**Search for the biaxial strain in the (100) plane that gives Ag3Sn (Pmmn) the wanted strain normal to the plane**

Calculations with PET-OMat-S (UPET 0.3.1) were used to establish which biaxial strain in the (100) plane brings the strain normal to the plane of Ag3Sn (Pmmn) to 1.29 %, with a tolerance of 0.20 %. Runs are restricted to -2, -1, +1 and +2 %.

The first run, at +1 %, gives −1.19 %.

The value obtained so far is too low. Since a crystal that is stretched in a plane usually gets thinner across it, the next run uses −1 %, which gives 1.30 %. This lies within the tolerance, so the search ends here.